## Exercise: screening crystals that contain zirconium for a chosen density

Using r2SCAN+D3(BJ) in VASP, I calculate the density of 11 crystals that contain zirconium one by one until one comes to 3.5 g/cm³, within 0.1 g/cm³. For each candidate I already have the mean atomic mass, shown in the table below.

| candidate | mean atomic mass (u) |
|---|---|
| Zr3NbSe8 (Pmm2) | 83 |
| ZrSiTe (P4/nmm) | 82 |
| ZrHfTe2Se2 (P2/m) | 114 |
| ZrHfMo2S8 (Pm) | 60 |
| ZrTi2S6 (P-3m1) | 42 |
| ZrTaSnSe6 (P3m1) | 96 |
| ZrHf2Se3S3 (P3m1) | 87 |
| ZrSnSe2S2 (Pm) | 72 |
| ZrHf2Te4SeS (Cm) | 119 |
| ZrReTe2S2 (P-6m2) | 99 |
| Zr4TeSe4S3 (Cm) | 75 |

To pick candidates, I rely on what earlier results show for crystals that contain zirconium: those with a higher mean atomic mass mostly have a higher density.

Starting with ZrHf2Te4SeS, I find 6.8 g/cm³.

This is too high, so I take a crystal with a lower mean atomic mass next: ZrHfMo2S8, whose mean atomic mass is 60 u. It gives 5.0 g/cm³.

I need a lower value, so I go to a crystal with a lower mean atomic mass. For ZrTi2S6, with 42 u, I get 3.5 g/cm³.

This is the crystal I was after, which ends the search.